## Share of In replaced by Ga and the lattice parameter a of In2O3 (R-3c)

We seek the share of In replaced by Ga at which In2O3 (R-3c) has a lattice parameter a of 5.15 Å, within 0.03 Å. The answer comes from SevenNet-l3i5+D3(BJ) calculations in SevenNet. We can compute results at 0, 25, 50, 75 and 100 %, and at no other setting.

At 25 %, the first run yields 5.43 Å. This is too high. One run does not show which way to go. So a second run is made at 0 %. It gives 5.55 Å. The last two runs suggest, on a straight line, about 83 %. So the next run is at 75 %, the nearest setting. It gives 5.17 Å. The result lies within the tolerance. No further runs are needed.

The runs are collected below in the order in which they were done.

\begin{tabular}{lr}
\hline
share replaced (\%) & a (Å) \\
\hline
25 & 5.43 \\
0 & 5.55 \\
75 & 5.17 \\
\hline
\end{tabular}